Matching a required band gap within crystals that contain iodine

Among 14 crystals that contain iodine, one with a band gap of 0.87 eV, within 0.10 eV, is sought. Calculations use PBEsol in Quantum ESPRESSO, one candidate per run.

For each candidate, formation energy is already available from earlier calculations:

```
candidate           formation energy (eV/atom)
NaZnHI2 (Pmmm)                          -0.591
Cu2IN (P-6m2)                            0.765
BaCSIN (P2_1/m)                         -0.949
CsCuI3 (C222_1)                         -0.871
LiI (NiAs type)                         -1.393
InCuI4 (R-3m)                           -0.259
K2PtI2Br2 (Cmmm)                        -1.147
Li2AgI3 (Cmc2_1)                        -1.031
KIO3 (P2_1/m)                           -1.035
Ca2MgHgI2N2 (Cmm2)                      -0.740
SrPbI2F2 (R-3m)                         -2.233
Cu4I3Cl (P-43m)                         -0.288
CrP4H12ICl2 (C2/m)                      -0.273
CsRbPbI5Br (Imm2)                       -1.048
```

Earlier results for crystals that contain iodine show that a higher formation energy mostly goes with a smaller band gap. This guides the choice among crystals that contain iodine.

First run: SrPbI2F2, giving 2.38 eV. The last value is too high. Moving to a higher formation energy, the next candidate is LiI, with -1.393 eV/atom. It gives 4.34 eV. The value for LiI is further from the target than before, which the rule of thumb does not predict. Other factors besides the formation energy apply, and the search proceeds. Since the value exceeds the target, InCuI4 is chosen next for its higher formation energy of -0.259 eV/atom. Result: 0.00 eV. Joining the last two results by a straight line gives a formation energy of roughly -0.486 eV/atom for the target. The closest candidate left is NaZnHI2, with -0.591 eV/atom. It gives 0.41 eV. From a straight line through the two latest results, the target corresponds to a formation energy of about -0.963 eV/atom. The next candidate is BaCSIN, at -0.949 eV/atom, with a result of 3.28 eV. By a linear estimate from the last two results, the target lies at a formation energy near -0.648 eV/atom. Ca2MgHgI2N2, at -0.740 eV/atom, is the closest remaining candidate and gives 0.83 eV. This crystal meets the target of 0.87 eV within tolerance. The search ends after six runs.